**HfC (rock salt): pressure required for a specified density**

Target: a density of 12.79 g/cm³ for HfC (rock salt), within 0.05 g/cm³. Setting varied: pressure. Each run is calculated with PBE in the unnamed plane-wave code. The workflow accepts -1, 0, 0.9, 2.1, 4.5, 9, 15, 22.5 and 30 GPa as settings and no others.

At 0 GPa, the first run yields 12.57 g/cm³.

The current value is too low. Since pressure raises the density, the next run uses 9 GPa, which gives 13.03 g/cm³.

The linear estimate from the last two runs is about 4.30 GPa. The run at 4.5 GPa, the closest available setting, gives 12.81 g/cm³.

This value is close enough to the target, and the search stops here.

The complete sequence of runs, as performed, is given in the table that follows.

| pressure (GPa) | density (g/cm³) |
|---|---|
| 0 | 12.57 |
| 9 | 13.03 |
| 4.5 | 12.81 |